Tuning the mean nearest-neighbour distance of Co3Ni2Si10 (Immm) by biaxial strain in the (001) plane

To find the biaxial strain in the (001) plane at which Co3Ni2Si10 (Immm) had a mean nearest-neighbour distance of 2.2674 Å, within 0.0010 Å, a series of r2SCAN calculations was run in VASP. The calculations were restricted to the settings -2, -1, 0, +1 and +2 %, and no other values were accessible.

Starting at 0 %, the first result was 2.2824 Å. The value so far was too high. Since stretching a crystal usually moves its atoms apart, the next run used -2 %, which gave 2.2673 Å. The result lay within the tolerance of the target, so the search for 2.2674 Å was complete after two runs. According to an interpolation between the runs, exactly 2.2674 Å corresponded to about -1.99 %.